Finding the biaxial strain in the (010) plane that gives Si2GeO6 (C222) a chosen in-plane stress

Our goal is an in-plane stress of −2.66 GPa for Si2GeO6 (C222), within 0.30 GPa, and the setting we can change is the biaxial strain in the (010) plane. We find it by running PBEsol calculations in GPAW. It helps to know from the start that runs are possible only at -1.6, -0.8, +0.8 and +1.6 % and at no setting in between.

The search starts at −0.8 %, where the result is −1.34 GPa.

The value so far is too high. We know that more stretching needs more tensile stress, so the next setting should lie on the side this points to. We try −1.6 %, which gives −2.68 GPa. We have reached −2.66 GPa within the tolerance, and the search ends here.